## In-plane stress of NbCrSiC (R3m) as a function of biaxial strain in the (0001) plane

At which biaxial strain in the (0001) plane does NbCrSiC (R3m) attain an in-plane stress of -2.4 GPa, to within 0.4 GPa? This was determined from PET-OMat-S calculations performed with UPET. Calculations are available only at the following settings: -2, -1, +1 and +2 %.

An initial calculation at +2 % yields 4.2 GPa.

Because more stretching needs more tensile stress, a value that is too high indicates on which side the target lies. The next run was therefore made at +1 % and yielded 2.3 GPa.

The last step went in the right direction but not far enough, so the next run was made further on, at -1 %. It gives -2.2 GPa.

The tolerance is thus satisfied, and the search terminates after three runs.

The table below summarizes all runs described above, in chronological order.

| strain (%) | in-plane stress (GPa) |
|---|---|
| 2 | 4.2 |
| 1 | 2.3 |
| -1 | -2.2 |